We determine the biaxial strain in the (001) plane at which VIn2PO8 (Amm2) attains a band gap of 3.37 eV to within 0.01 eV, using r2SCAN in GPAW. Runs can be carried out only at 0, +1.2, +2.4 and +3.6 %, with no intermediate settings.

Starting from +1.2 %, the calculation gives 3.48 eV.
Too high, but a single point leaves the direction open, so a second run follows at +2.4 %. It yields 3.40 eV.
Right direction, insufficient step: we continue to +3.6 % and obtain 3.33 eV.
Between the neighbouring settings +2.4 % and +3.6 %, the results enclose the target of 3.37 eV without either falling inside the tolerance. The best available value is 3.40 eV, obtained with +2.4 %. Interpolating linearly, the target would be reached at about +2.9 %.